For Si2Ge4SnPb (I-4), I searched for the biaxial strain in the (001) plane that sets its volume per atom to 25.573 Å³, within 0.060 Å³, using PET-OMat-S in UPET 0.3.1. The settings available to me were limited to -2, -1, 0, +1 and +2 %.

My first run, at 0 %, gives 26.157 Å³. So far the value was too high. It is well established that stretching a crystal usually gives it more volume, so the next setting to try was -2 %, and it gave 25.559 Å³. That is close enough to the target of 25.573 Å³, so the search ends after two runs. By interpolation between the runs, 25.573 Å³ itself lies at about -1.95 %.